The question is at which pressure the lattice parameter a of Cu2IN (I-4m2) reaches 3.5034 Å, within 0.0040 Å. We answer it with PET-OMAD-S calculations in UPET. Any run has to use one of 0, 2, 4, 6 and 8 GPa. Settings in between are not available.

Starting from 0 GPa, we obtain 3.5597 Å. The value so far is too high. Since pressure usually shortens the lattice parameters, the next setting to try is 4 GPa, and it gives 3.5191 Å. From the last two runs, a straight line gives about 5.5 GPa. Closest available is 6 GPa, which gives 3.5014 Å. That lands within the tolerance around the target 3.5034 Å, and we stop.

The following table puts the runs described above side by side, in the sequence they were made.

| pressure (GPa) | a (Å) |
|---|---|
| 0 | 3.5597 |
| 4 | 3.5191 |
| 6 | 3.5014 |